Exercise: tuning the maximum zone-centre phonon frequency without LO shift of MgHgS2 (P3m1) through the strain along [0001] under uniaxial stress

Our target is a maximum zone-centre phonon frequency without LO shift of 316.5 cm⁻¹ for MgHgS2 (P3m1), with a tolerance of 0.4 cm⁻¹. The quantity to vary is the strain along [0001] under uniaxial stress. Calculations are done with PBE in VASP. The allowed settings are -2, -1, 0, +1 and +2 %, and no others.

At 0 %, the calculation gives 311.4 cm⁻¹.

The value falls short of the target. We do not yet know the direction of change, so a second run is made at -2 %. The result is 316.6 cm⁻¹.

This is within the tolerance. The search ends here.